GFN1-xTB calculations in tblite are used to identify, among 11 crystals of space group Amm2 that contain carbon, a crystal whose band gap equals 3.460 eV within 0.100 eV. One candidate is calculated at a time. Earlier calculations provide the volume per atom of every candidate, and these values are collected below.

| candidate | volume per atom (Å³) |
|---|---|
| Si3SnC4 | 11.7 |
| Ge5C3 | 15.7 |
| GeSnC14 | 7.2 |
| ZrSi3C4 | 12.5 |
| TiSi3C4 | 11.3 |
| HfSi3C4 | 12.5 |
| Ge7C | 22.4 |
| Si5SnC2 | 16.5 |
| SiC7 | 7.0 |
| GeC7 | 7.2 |
| Si3PbC4 | 12.5 |

Earlier results for crystals of space group Amm2 that contain carbon show that a larger volume per atom mostly goes with a smaller band gap, and this trend is used to guide the choice of candidates.

The first candidate, SiC7, yields a band gap of 3.963 eV. A larger volume per atom is sought next because the value is too high, and GeSnC14, with a volume per atom of 7.2 Å³, gives 3.500 eV. A value of 3.500 eV is obtained for GeSnC14, which meets the target of 3.460 eV, and the search is concluded after two runs.